The search concerns CaClF (P4/nmm) and asks which pressure brings its minimum direct gap to 6.236 eV, within 0.010 eV. The answer is obtained from r2SCAN+rVV10 calculations in VASP. Calculations are available only at 0, 2.5, 5 and 10 GPa.

At 0 GPa, the starting point, the calculation gives 6.268 eV. A value that is too high at the very edge of the range leaves only one direction open. Accordingly, 5 GPa is tried next, with a result of 6.157 eV. A straight line through the two most recent results suggests the target near 1.4 GPa. The closest available setting is at 2.5 GPa, and there the value is 6.212 eV. Although 6.236 eV lies between the results for 0 GPa and 2.5 GPa, which are adjacent among the available settings, both results lie outside the tolerance. The best available setting is therefore 2.5 GPa, with 6.212 eV. Linear interpolation between the two gives approximately 1.4 GPa as the point where the target would be met.